Calculations with MS2 in GPAW 26.7.0 were made to find at which biaxial strain in the (111) plane the in-plane stress of ZnS (zinc blende) would come to −0.7 GPa, with a tolerance of 0.2 GPa. Only the settings -1, -0.5, +0.5 and +1 % were open to calculation.

The first run, at +0.5 %, gave 0.8 GPa. The value obtained so far was too high. Since more stretching needs more tensile stress, the next run used −0.5 %, which gave −0.8 GPa. With this value inside the tolerance, the search was complete after two runs.